At which pressure does the lattice parameter c of Ti2SiPb3O9 (P4/mmm) reach 11.3295 Å, to within 0.0080 Å? Calculations with PBEsol in VASP answer this. Runs are possible only at 0, 2.5, 5, 7.5 and 10 GPa.

The search begins at 0 GPa, which gives 11.4225 Å. 2.5 GPa is tried next because the value so far is too high and pressure usually shortens the lattice parameters. The result is 11.3781 Å. A straight line through the last two runs reaches the target at about 5.2 GPa. The nearest available setting, 5 GPa, gives 11.3346 Å. This is close enough, and the search ends.